## Candidates among crystals of space group P6/mmm that contain germanium for a wanted net spin moment per atom

Here is how I searched 10 crystals of space group P6/mmm that contain germanium for a net spin moment per atom of 2.291 μB, within 0.040 μB. The runs used PBE in VASP 6.6.1, one candidate at a time.

Earlier calculations give the mean nearest-neighbour distance for each candidate:

```
candidate      mean nearest-neighbour distance (Å)
YMn6Si2Ge2Sn2                                 2.60
ScMn6Ge6                                      2.54
HfCo6Ge6                                      2.45
YMn6Si4Ge2                                    2.47
ScCo6Ge6                                      2.45
ZrCo6Ge6                                      2.46
MgCo6Ge6                                      2.45
NdMn6Ge6                                      2.55
EuGe2                                         2.80
LuCo6Ge6                                      2.46
```

Earlier results for crystals of space group P6/mmm that contain germanium show that those with a larger mean nearest-neighbour distance mostly have a larger net spin moment per atom. I used that to pick the next candidate.

1. YMn6Si4Ge2 came first, with a result of 0.858 μB.
2. The result was below the target. So I went to a larger mean nearest-neighbour distance and chose YMn6Si2Ge2Sn2 (2.60 Å). That gave 0.905 μB.
3. That falls short. A crystal with a larger mean nearest-neighbour distance should help, so I ran EuGe2, whose mean nearest-neighbour distance is 2.80 Å. It gave 2.292 μB.

This one fits, so I stopped here.